Target: volume per atom of Co5Pd (P-6m2) equal to 11.432 Å³ within 0.030 Å³, varying biaxial strain in the (11-20) plane. Method PBE, code VASP 6.6.1. Only -2.4, -1.2, 0, +1.2 and +2.4 % can be run, and nothing in between.

Starting at 0 % gives 11.730 Å³.

The last value is too high, and stretching a crystal usually gives it more volume. The next setting is therefore -2.4 %, with a result of 11.442 Å³. The target was 11.432 Å³, and this result is within the tolerance, which ends the search.